The question now is at which biaxial strain in the (010) plane the in-plane stress of Ta2Nb2AsP3 (Cm) reaches 3.483 GPa, to within 0.700 GPa. I answer it with optB88-vdW calculations in CP2K 2026.2. Keep in mind that the only settings I am able to compute are -2.4, -1.2, +1.2 and +2.4 %.

I begin at +2.4 %, which gives 6.963 GPa. So far the result is too high, and I know that more stretching needs more tensile stress. That points me to +1.2 %. It gives 3.586 GPa. That is within the tolerance, so I stop here.